Which of 11 crystals that contain tellurium has a band gap of 1.42 eV, within 0.10 eV? The band gap is calculated with TPSS in VASP, one candidate at a time. The following table gives the mean atomic mass, known in advance, for all candidates:

| candidate | structure | mean atomic mass (u) |
|---|---|---|
| MgPb2TeO6 | Fm-3m | 66.2 |
| Pb2TeSe | R-3m | 155.2 |
| ZnTe | wurtzite | 96.5 |
| Zn3Te2Se | Imm2 | 88.4 |
| Li2Te | antifluorite | 47.2 |
| InSnTe2 | P4/mmm | 122.2 |
| CdHgTeSe | P3m1 | 129.9 |
| ZnCdTe2 | P3m1 | 108.2 |
| MgZnTe2 | P3m1 | 86.2 |
| Sn2TeS | P4/mmm | 99.3 |
| PbTe | rock salt | 167.4 |

Among crystals that contain tellurium, those with a higher mean atomic mass mostly have a smaller band gap. We use this trend to choose the next candidate.

We start with Li2Te, which gives 2.58 eV. Too high. Next comes Zn3Te2Se, whose mean atomic mass is higher at 88.4 u. Its result is 1.23 eV. Drawing a straight line through the last two points gives a mean atomic mass near 82.6 u. MgZnTe2, at 86.2 u, is the nearest remaining choice. It yields 1.44 eV. This is within the tolerance. The search is complete.